**Lattice parameter c of Si2GeSn (P-4m2) as a function of share of Si replaced by Al**

The question addressed is at which share of Si replaced by Al the lattice parameter c of Si2GeSn (P-4m2) comes to 6.059 Å, within 0.010 Å. It is answered with r2SCAN calculations in the unnamed code. The available settings are limited to 0, 6.25, 12.5 and 25 %.

A first run is made at 12.5 % and gives 5.883 Å.

This is too low, and one run does not show which way to go, so a second run is made at 25 %. It gives 6.052 Å. The tolerance is met, and the search is concluded after two runs.